### Screening crystals that contain platinum for a chosen density

The target is a density of 14.38 g/cm³, within 0.30 g/cm³. The candidates are 11 crystals that contain platinum. Each run uses PW91 in SIESTA on one candidate. The candidates and their known mean atomic mass are listed below.

| candidate | mean atomic mass (u) |
|---|---|
| Zr4ZnPt (C2/m) | 104.2 |
| Pd3PtSi2Ge2 (Pm) | 89.5 |
| PtRh (P4/nmm) | 149.0 |
| Ni3Pt (Cmmm) | 92.8 |
| PdPtSiGe (P2_1) | 100.6 |
| FePt (CsCl type) | 125.5 |
| CuPt (R-3m) | 129.3 |
| CuPt (Cmmm) | 129.3 |
| MnCoPdPt5 (Pmm2) | 149.5 |
| CoPt (CsCl type) | 127.0 |
| AlAgPt3O8 (R3m) | 65.2 |

Among crystals that contain platinum, a higher mean atomic mass mostly goes with a higher density. The search uses this to pick candidates.

Candidate 1 is AlAgPt3O8, with a density of 8.87 g/cm³.

The value is below the target. The next candidate should have a higher mean atomic mass. Zr4ZnPt has 104.2 u, and it gives 8.57 g/cm³.

The value for Zr4ZnPt moved away from the target. This shows that the mean atomic mass is only part of the picture. The search proceeds. A crystal with a higher mean atomic mass is required because the result lies below the target. MnCoPdPt5, with a mean atomic mass of 149.5 u, is calculated next and gives 16.70 g/cm³.

The result is too high. So the search turns to a lower mean atomic mass. The choice is CuPt (R-3m), at 129.3 u. Its result is 15.29 g/cm³.

A straight line through the last two results puts the target at a mean atomic mass of about 116.3 u. Among the remaining candidates, FePt comes nearest, at 125.5 u. It gives 14.40 g/cm³.

This value is close enough to the target. No further crystal is checked.